Finding a wanted band gap among sheets that contain hafnium

Using LDA in Quantum ESPRESSO, I calculate the band gap of one candidate at a time until one of 10 sheets that contain hafnium reaches 4.802 eV, within 0.080 eV.

Earlier calculations give the mean nearest-neighbour distance of each candidate, listed in the table below.

| candidate | form | mean nearest-neighbour distance (Å) |
|---|---|---|
| ZrHfSe10 | single layer | 2.533 |
| Hf2ReSe3S3 | single layer | 2.442 |
| HfO2 | 2 layers | 2.078 |
| HfSnSe2S2 | single layer | 2.578 |
| HfSe2 | single layer | 2.641 |
| ZrHfN2Cl2 | single layer | 2.299 |
| Hf2Se3S | single layer | 2.588 |
| ZrHfBr2N2 | single layer | 2.353 |
| HfS2 | turned 180°, S over S | 2.505 |
| HfTe2 | single layer | 2.840 |

Within sheets that contain hafnium, the earlier data show that a larger mean nearest-neighbour distance usually means a smaller band gap. This guides which crystal I look at next.

I begin the search with HfS2 and obtain a band gap of 0.858 eV. The result lies below the target. Next I take HfO2, with a smaller mean nearest-neighbour distance of 2.078 Å, and obtain 4.829 eV. This crystal meets the requirement, so no further candidates need to be checked.